# Finding the pressure that gives NaCl (rock salt) a chosen lattice parameter a

For NaCl (rock salt), the lattice parameter a should reach 5.4735 Å, within 0.0100 Å. The pressure needed is found with r2SCAN in VASP 6.6.1. The choice is limited to 0, 1, 2, 3 and 4 GPa, since runs are possible only there.

The search starts at 0 GPa, which gives 5.5860 Å. The value so far is too high. Since pressure usually shortens the lattice parameters, the next setting is 1 GPa, which gives 5.5248 Å.

A linear estimate from the last two runs puts the target near 1.8 GPa. The closest available setting is 2 GPa, which gives 5.4702 Å. That lies close enough to the target of 5.4735 Å, and the search stops here.